Which of 8 single layers has an ionisation energy of 5.79 eV, within 0.08 eV? We calculate the ionisation energy for one candidate at a time, with HSE06 in VASP. The atomic positions and cells had been relaxed with PBEsol before these runs.

The band gap of every candidate is known from earlier calculations. Here they are.

\begin{tabular}{lr}
\hline
candidate & band gap (eV) \\
\hline
MgHgCl4 & 4.18 \\
Si3As2P & 2.20 \\
Sn4TeSe3 & 0.97 \\
LiSbBr4 & 2.76 \\
RbF & 6.19 \\
NaSbBr4 & 2.71 \\
Sc2ZnSe4 & 1.78 \\
Tl2O & 1.40 \\
\hline
\end{tabular}

Among single layers, a larger band gap mostly goes with a higher ionisation energy. Earlier results show this. It guides our choice.

First we calculate LiSbBr4. Its ionisation energy is 7.09 eV. The result is too high. A crystal with a smaller band gap should help. We choose Sn4TeSe3, at 0.97 eV, and get 4.21 eV. The straight line through the last two results reaches the target at a band gap of about 1.95 eV, and Sc2ZnSe4 (1.78 eV) is closest among those left. It gives 5.75 eV. So this is the crystal we were looking for.